We search among 15 crystals of space group Amm2 for one with a mean nearest-neighbour distance of 2.45 Å within 0.04 Å, computing one candidate at a time with PBE in GPAW. The mean atomic mass is already known for every candidate. The table lists it:

| candidate | mean atomic mass (u) |
|---|---|
| Ga2In2AsP3 | 67.1 |
| Cu3AgAu2Sn2 | 116.2 |
| SiGe4SnPb2 | 106.5 |
| Ti2Co3Mo3 | 70.0 |
| Ge4Sn3Pb | 106.7 |
| Ga3InSb2As2 | 89.7 |
| NbV3O10 | 29.0 |
| Cs4Ag2BiSb | 134.8 |
| ZrHfSO3 | 58.3 |
| Si14GeSn | 36.5 |
| CoNi2Cu3P3 | 51.1 |
| Ba2TiSnO6 | 53.7 |
| K4Ag2BiSb | 87.9 |
| Cu2Au2TeSe | 121.3 |
| TiAl4Cu | 36.6 |

Among crystals of space group Amm2, a higher mean atomic mass mostly goes with a larger mean nearest-neighbour distance, according to earlier results. We use this to pick the next candidate.

Candidate one is Cs4Ag2BiSb, which yields 3.35 Å.

Too high. Next comes ZrHfSO3, with a lower mean atomic mass of 58.3 u. We obtain 2.19 Å.

A straight line through the last two results puts the target at a mean atomic mass of about 75.4 u. Among the remaining candidates Ti2Co3Mo3 comes nearest (70.0 u), and it gives 2.54 Å.

A linear estimate from the last two results places the target near a mean atomic mass of 67.0 u. We take Ga2In2AsP3, the closest remaining candidate at 67.1 u, and obtain 2.47 Å.

The value meets the target of 2.45 Å within the tolerance, so this crystal is the one we want.